# The biaxial strain in the (001) plane at which Na2GeO3 (Cmc2_1) reaches a target density

Using r2SCAN in VASP 6.6.1, we look for the biaxial strain in the (001) plane at which the density of Na2GeO3 (Cmc2_1) comes to 3.425 g/cm³, with a tolerance of 0.010 g/cm³. The calculations are possible at -3, -1.5, 0, +1.5 and +3 % and at no other setting.

The first run, at 0 %, gives 3.365 g/cm³. So far the result is too low. We know that stretching a crystal usually lowers its density. This points to −3 %, which yields 3.471 g/cm³. Drawing a straight line through the last two results, we place the target at about −1.7 %. At −1.5 %, the nearest setting we can use, the result is 3.418 g/cm³. Since the value is within the tolerance, the search ends.